**Mean nearest-neighbour distance of ThLi2N2 (P-3) as a function of pressure**

The aim is the pressure at which ThLi2N2 (P-3) has a mean nearest-neighbour distance of 2.0823 Å, within 0.0030 Å. Runs with r2SCAN in the unnamed plane-wave code are used to find it. The available settings are limited to 0, 3, 6 and 9 GPa.

The first run, at 0 GPa, gives 2.1075 Å. It is known that pressure usually brings the atoms closer together. The value so far being too high, 3 GPa was chosen next and gave 2.0819 Å. At 3 GPa, the value 2.0819 Å lies within the tolerance, and the search ends after two runs. Exactly 2.0823 Å would follow at about 2.95 GPa, by interpolation between the runs.